Searching films that contain cadmium for a crystal of given minimum direct gap

Out of 12 films that contain cadmium, which has a minimum direct gap of 0.240 eV, within 0.050 eV? I computed candidates one after another with PBEsol in GPAW. Each candidate's mean nearest-neighbour distance, from earlier calculations:

| candidate | crystal structure | film | mean nearest-neighbour distance (Å) |
|---|---|---|---|
| CdHgTeS(11-20) | P3m1 | 6.5 Å | 2.56 |
| HgCdSe2(11-20) | P3m1 | 6.5 Å | 2.59 |
| Sr3Cd2S5(001) | – | 15 Å, Cd at the surface | 2.78 |
| CdAs(010) | Pbca | 3.9 Å | 2.56 |
| CdHg2Te2S(010) | – | 14 Å, S at the surface | 2.66 |
| CdS(11-20) | – | 8 Å, S at the surface | 2.46 |
| CdSnAs2(110) | I-42d | 6.5 Å | 2.59 |
| Cd2TeS(11-20) | P3m1 | 8.7 Å | 2.55 |
| Na4ZnCdS4(001) | I222 | 16.3 Å | 2.54 |
| ZnCdSnO4(010) | – | 10 Å, Zn at the surface | 2.04 |
| ZnCd2SeS2(010) | Imm2 | 12.1 Å | 2.39 |
| ZnCd2S3(100) | C2 | 6.0 Å | 2.34 |

Earlier results for films that contain cadmium show that a larger mean nearest-neighbour distance mostly goes with a smaller minimum direct gap, which guides the choice here.

The first candidate is CdSnAs2(110), with a minimum direct gap of 0.558 eV. Above the target. A larger mean nearest-neighbour distance is tried with CdHg2Te2S(010) (2.66 Å), which gives 0.208 eV. This crystal fits, so the search stops.